The density of crystals with the wurtzite structure and a search for a target value

Using VASP with AM05, the density is calculated for one candidate at a time, to find which of 15 crystals with the wurtzite structure has a value of 3.8 g/cm³, within 0.2 g/cm³.

The mean atomic mass of each candidate is already known and is listed in the table below.

| candidate | mean atomic mass (u) |
|---|---|
| PtSi | 111.6 |
| BN | 12.4 |
| AlSb | 74.4 |
| GaP | 50.3 |
| GeC | 42.3 |
| GeSn | 95.7 |
| InP | 72.9 |
| InAs | 94.9 |
| ZnS | 48.7 |
| MnN | 34.5 |
| MgTe | 76.0 |
| GaSb | 95.7 |
| HgTe | 164.1 |
| MgS | 28.2 |
| MgO | 20.2 |

For crystals with the wurtzite structure, previous calculations suggest that a higher mean atomic mass usually goes together with a higher density. The search made use of this trend. Starting with HgTe, the density comes out as 7.8 g/cm³. The value is too high. The next choice is therefore MgTe, which has a lower mean atomic mass of 76.0 u, and its result is 3.7 g/cm³. This result is close enough to the target of 3.8 g/cm³, so the search ends with this crystal after two runs.